For Cs2NaAuCl6 (I4/mmm), we look for the biaxial strain in the (110) plane that gives a band gap of 2.250 eV (within 0.007 eV). Calculations with HSE06@PBE in GPAW 26.7.0 will tell us. Keep in mind where the structures come from. They were relaxed earlier with PBE. The answer must come from the settings we can actually run. Those are -1.2, 0, +1.2 and +2.4 %, and only those.

First try: 0 %. This gives 2.182 eV. That is too low. One run does not tell us which way to go. So we make a second run, at +2.4 %. It gives 2.252 eV. That meets the tolerance. No further runs are needed. Between the runs, interpolation places exactly 2.250 eV near +2.33 %.